At which pressure does the lattice parameter b of TiSiP2I2 (Pm) reach 3.530 Å, within 0.002 Å? This is answered by calculations with r2SCAN+D3(BJ) in GPAW. For this question, the available settings are 0, 0.5, 1 and 2 GPa only.

We begin at 1 GPa, which yields 3.548 Å.

The current value is too high, and pressure usually shortens the lattice parameters. Accordingly, 2 GPa is chosen next. It gives 3.530 Å. This agrees with the target of 3.530 Å to within the tolerance, which ends the search after two runs.